Search among 10 crystals of space group Pnma for a net spin moment per atom of 3.0 μB, tolerance 0.1 μB. Method: PBE+U in VASP, one candidate per run. Earlier calculations give the volume per atom of each candidate:

| candidate | volume per atom (Å³) |
|---|---|
| GdScS3 | 21.78 |
| Eu2YMn | 33.05 |
| Eu2MoB2 | 22.42 |
| EuGaPd2 | 20.25 |
| CaGd2S3O | 21.44 |
| MnTeO3 | 13.47 |
| MgFeSiO4 | 11.07 |
| BaGd2O4 | 16.51 |
| YCoO3 | 10.47 |
| GdMgAl2 | 22.01 |

For crystals of space group Pnma, earlier results show a trend: those with a larger volume per atom mostly have a larger net spin moment per atom. The search uses this.

Start: CaGd2S3O, with a net spin moment per atom of 2.0 μB.

Too low. Next is a crystal with a larger volume per atom: Eu2MoB2, at 22.42 Å³. It gives 2.8 μB.

Below target. Next candidate: Eu2YMn, whose volume per atom is larger at 33.05 Å³. Result: 3.0 μB.

That matches the target of 3.0 μB. This is the crystal sought.